Using MACE-MPA-0 in MACE, the pressure was adjusted from run to run to bring the lattice parameter c of K6Si2O7 (P2_1/c) to 10.321 Å, within 0.070 Å. The available settings are limited to 0, 4, 8 and 16 GPa.

The search begins at 0 GPa, which yields 11.041 Å.

The current value is too high, and pressure usually shortens the lattice parameters. The search therefore continued with 4 GPa, which produced 10.697 Å.

The last two runs, joined by a straight line, point to about 8.4 GPa. Taking the nearest available setting, 8 GPa, gives 10.475 Å.

The direction was correct but the step too short. A run at 16 GPa returns 10.144 Å.

The search ends without a match. The target of 10.321 Å lies between the results for 8 GPa and 16 GPa, which are neighbours among the available settings, yet both are outside the tolerance. 8 GPa comes closest with 10.475 Å. Interpolating linearly gives roughly 11.7 GPa.